**Screening films with (10-10) faces that contain copper by work function**

Among 8 films with (10-10) faces that contain copper, we want one with a work function of 4.625 eV, give or take 0.050 eV. The calculations use PBE in VASP 6.6.1 and treat one candidate per run.

Earlier calculations give the mean nearest-neighbour distance of each candidate, listed in the table below.

```
candidate            crystal structure                     film  mean nearest-neighbour distance (Å)
InCuO2(10-10)                     R-3m                    5.8 Å                               1.8823
Cu3Au3Pb2Sb4(10-10)                  –  11 Å, Pb at the surface                               2.6993
Cu3AuSn4(10-10)                  P-3m1                   11.0 Å                               2.6278
InCuAuSn(10-10)                      –   8 Å, In at the surface                               2.6791
CuAgAuSn(10-10)                      –   8 Å, Ag at the surface                               2.6267
NiCuTeS(10-10)                       –    7 Å, S at the surface                               2.5079
NiCuTe2(10-10)                       –   7 Å, Te at the surface                               2.5884
TiCuSn(10-10)                   P6_3mc                    3.8 Å                               2.7098
```

In earlier results for films with (10-10) faces that contain copper, the work function has mostly been smaller where the mean nearest-neighbour distance is larger, so the mean nearest-neighbour distance serves as a guide for picking candidates.

We start with Cu3Au3Pb2Sb4(10-10), which gives 3.827 eV.

The target lies above this result, so the search continues with NiCuTeS(10-10), which has a smaller mean nearest-neighbour distance of 2.5079 Å. It yields 5.287 eV.

From a straight line through the last two points, the target should lie near a mean nearest-neighbour distance of 2.5947 Å. Among the remaining candidates, NiCuTe2(10-10) (2.5884 Å) is closest, and it yields 4.695 eV.

A straight line through the last two results puts the target at a mean nearest-neighbour distance of about 2.5979 Å. Of the candidates left, CuAgAuSn(10-10) comes nearest (2.6267 Å), and it gives 4.289 eV.

After four runs, the workflow stops without finding a suitable crystal. The earlier results and the search rule point to a mean nearest-neighbour distance between 2.5884 Å and 2.6267 Å. No candidate left to try lies in that interval, and the nearest value we obtained was 4.695 eV, for NiCuTe2(10-10).